**The density of states near the Fermi level of crystals that contain ruthenium: finding a suitable crystal**

In this exercise, the density of states near the Fermi level of 9 crystals that contain ruthenium is calculated candidate by candidate with PBEsol in SIESTA 5.4.2, until one is found at 0.946 states/eV per atom within 0.030 states/eV per atom. The geometries were not optimized anew: they had been relaxed beforehand with r2SCAN.

The table below gives the mean atomic mass of every candidate, which is known beforehand.

| candidate | structure | mean atomic mass (u) |
|---|---|---|
| RhRu9 | P-6m2 | 101.25 |
| Ru3Mo | P6_3/mmc | 99.79 |
| Ba2TaRuO6 | P4/mmm | 65.27 |
| RuWN | P4/nmm | 99.64 |
| RhRu | C2/m | 101.99 |
| NiRuMo | C2/m | 85.24 |
| Nb3Ru | Cmcm | 94.95 |
| TiTa2Ru3 | P4/mmm | 118.83 |
| Ca2ZrRuO6 | P4/mmm | 36.84 |

For crystals that contain ruthenium, earlier results indicate that the density of states near the Fermi level is mostly higher where the mean atomic mass is higher. The choice of candidate is guided accordingly.

We begin with Ca2ZrRuO6, for which the calculation gives 0.333 states/eV per atom.

The value lies below the target, which points to a crystal with a higher mean atomic mass. For Nb3Ru, with 94.95 u, the result is 0.680 states/eV per atom.

As the result is too low, we proceed to TiTa2Ru3, whose mean atomic mass of 118.83 u is higher. The calculation gives 0.916 states/eV per atom.

This meets the requirement, and the search is complete after three runs.